The question is which strain along [110] under uniaxial stress gives MgAg (CsCl type) a Fermi velocity of 12.521 ×10⁵ m/s, to within 0.006 ×10⁵ m/s, and it is answered by PBE calculations in FLEUR. Calculations are available only at -1.5, 0, +1.5 and +3 %, so the answer has to be chosen from among these settings.

A first calculation at 0 % yields 12.616 ×10⁵ m/s. That lies above the target. To learn which way to move, we add a run at -1.5 %, which gives 12.639 ×10⁵ m/s. This moved away from the target, so we turn round and try +1.5 %, on the other side, obtaining 12.558 ×10⁵ m/s. On a straight line through the last two points, the target lies at about +2.9 %. The closest setting we can use is +3 %, and there the result is 12.521 ×10⁵ m/s. That is close enough to the target, and the search is complete after four runs.